# Debye temperature among crystals of space group Immm that contain tungsten

Which of these 8 crystals of space group Immm that contain tungsten reaches a Debye temperature of 310 K? A miss of up to 10 K is allowed. We compute the Debye temperature of one candidate after another, using PBEsol in VASP. Below is the mean nearest-neighbour distance for each candidate. These values come from earlier calculations.

| candidate | mean nearest-neighbour distance (Å) |
|---|---|
| Ta2WMo | 2.7461 |
| Pt2W | 2.7185 |
| W3SnO8 | 1.9978 |
| CoW2B2 | 2.0929 |
| W3GeO8 | 1.9268 |
| AgW3 | 2.6743 |
| WSn3O8 | 2.0172 |
| WGe3O8 | 1.9247 |

For crystals of space group Immm that contain tungsten, earlier results link mean nearest-neighbour distance and Debye temperature. Where the mean nearest-neighbour distance is larger, the Debye temperature is mostly lower. That steers the search. Start with Pt2W. The calculated Debye temperature is 368 K. That is too high. So we pick a crystal with a larger mean nearest-neighbour distance: Ta2WMo, whose mean nearest-neighbour distance is 2.7461 Å. It gives 302 K. So this crystal is the one sought. We stop here.